This search looks for the biaxial strain in the (001) plane at which Si5Sn2Pb (Pm) has a density of 4.379 g/cm³, within 0.010 g/cm³. Each run uses GFN1-xTB in tblite 0.8.0. Runs are available only at 0, +1.2, +2.4 and +3.6 %.

The search starts at 0 %. The result is 4.585 g/cm³. So far the result is too high. Because stretching a crystal usually lowers its density, the search moved to +1.2 %. That run gave 4.521 g/cm³. From a straight line through the last two runs, the target lies at about +3.9 %. At +3.6 %, the nearest setting, the result is 4.386 g/cm³. This is within the tolerance of the target, so the search stops.